We seek, among 14 crystals that contain mercury, a crystal with a minimum direct gap of 3.3 eV to within 0.1 eV. Each candidate is calculated in turn with HSE06@PBE, using GPAW. Before these calculations were made, the structures had been relaxed with a different method, PBE.

The table below lists the mean atomic mass, already known, for each of the candidates.

\begin{tabular}{lrr}
\hline
candidate & structure & mean atomic mass (u) \\
\hline
Be3HgO4 & I-42m & 36.5 \\
Mg2Cd3HgTe6 & Cm & 112.7 \\
ZnIn4HgO8 & F-43m & 60.9 \\
CaHgI2F2 & R-3m & 88.7 \\
Cd3HgSe2S2 & Pmm2 & 95.0 \\
Mg2HgTe2Se & I-4m2 & 97.2 \\
ZrHgN2 & R-3m & 80.0 \\
Cd3HgSe2S2 & Cm & 95.0 \\
CdHgS2 & C2 & 94.3 \\
ZnHgPb6S8 & P2/m & 110.4 \\
Zn2CdHgSe4 & P3m1 & 95.0 \\
Cd2HgTe3 & Imm2 & 134.7 \\
ZnCdHgS3 & Cm & 79.1 \\
Ba2HgB2O6 & R-3m & 53.9 \\
\hline
\end{tabular}

Earlier results for crystals that contain mercury show that those with a higher mean atomic mass mostly have a smaller minimum direct gap. This guides the choice among the candidates.

We begin with CdHgS2, for which the calculation gives 1.5 eV.

This is too low, so a crystal with a lower mean atomic mass comes next: Ba2HgB2O6, whose mean atomic mass is 53.9 u. It gives 3.3 eV.

The value lies within the tolerance, so this is the crystal the search was meant to find.